At which pressure does the change in volume per atom of HgTe (rock salt) come to -1.78 %, within a tolerance of 0.20 %? To answer this, a series of HSE06 calculations was run in VASP 6.6.1. Calculations are available only at 1, 2, 3 and 4 GPa, so the answer can be given only in terms of these settings.

At 4 GPa, the initial run produces -6.10 %. With the first run at one end of the range producing a value that was too low, only settings lying on one side were left to examine. Of these, 3 GPa came next, and the result was -4.78 %. A straight line through the last two runs reaches the target at about 0.7 GPa. The nearest available setting is 1 GPa, which gives -1.77 %. No further calculation is required, as this result already lies within the tolerance.